# Biaxial strain in the (0001) plane as a control on the mean nearest-neighbour distance of NaInO2 (R-3m)

We ask at which biaxial strain in the (0001) plane the mean nearest-neighbour distance of NaInO2 (R-3m) reaches 2.303 Å, within 0.001 Å, and answer this with PBE calculations in VASP. It should be kept in mind that the calculations were restricted to 0, +0.8, +1.6 and +2.4 %.

We begin at 0 %, where the calculation yields 2.295 Å. The current value is too low, and the physics offers a clear guide here: stretching a crystal usually moves its atoms apart. Following this, the search turns to +0.8 %, where the value is 2.303 Å. With the result now inside the tolerance, the search ends. It required two runs in all.